# Exercise: a search through scandium-doped crystals that contain carbon for a chosen change in volume per atom

We have 9 scandium-doped crystals that contain carbon and want the one with a change in volume per atom of 1.142 %, allowing 0.050 %. The change in volume per atom is calculated with PBEsol in the unnamed plane-wave code for one candidate at a time. The following table shows the distance to the site's neighbours for all candidates, known from earlier calculations.

\begin{tabular}{lrrr}
\hline
candidate & crystal structure & defect & mean distance to neighbours (Å) \\
\hline
Hf4TiC5 & R-3m & Sc-doped, cell of 30 atoms & 2.3063 \\
Zr3CN & R-3 & Sc-doped, cell of 30 atoms & 2.2878 \\
TiSiC2 & R3m & Sc-doped, −1\% biaxial strain in the (0001) plane, cell of 64 atoms & 2.1359 \\
ZrHf2C2 & R-3m & Sc-doped, cell of 35 atoms & 2.3708 \\
TiTaNb2C4 & P2/m & Sc-doped, cell of 32 atoms & 2.2345 \\
Ta3Nb2VC3 & P3m1 & Sc-doped, cell of 36 atoms & 2.2418 \\
ZrTa2C3 & P-3m1 & Sc-doped, cell of 24 atoms & 2.3016 \\
TiVC2 & P4/mmm & Sc-doped, cell of 32 atoms & 2.1536 \\
TiTaC & Imma & Sc-doped, cell of 24 atoms & 2.2443 \\
\hline
\end{tabular}

To choose the next candidate, we use a trend seen in earlier results for scandium-doped crystals that contain carbon: those with a larger distance to the site's neighbours mostly have a smaller change in volume per atom. We start with Sc-doped Hf4TiC5. Its change in volume per atom is -0.084 %. The result is below the target. We therefore pick a crystal with a smaller distance to the site's neighbours, Sc-doped TiVC2 (2.1536 Å), and get 1.163 %. This is within the tolerance, so this crystal is the one we were looking for.